Using VASP 6.6.1 and MS-B86bl, we look for the biaxial strain in the (11-20) plane at which the calculated density of TeO3 (R-3c) equals 6.180 g/cm³, allowing a deviation of 0.020 g/cm³. Keep in mind that runs are available only at -4.5, -3, -1.5 and 0 %, so the answer has to be one of these values.

At -3 %, where we start, the calculation gives 6.349 g/cm³.

Since the value is too high and stretching a crystal usually lowers its density, there is no need to test settings on the other side. The next run, at 0 %, produces 6.027 g/cm³.

A linear estimate from the last two runs puts the target at roughly -1.4 %. The nearest setting available is -1.5 %, which gives 6.186 g/cm³.

Since the value now falls within the tolerance, no further runs are needed, and the search finishes after three runs.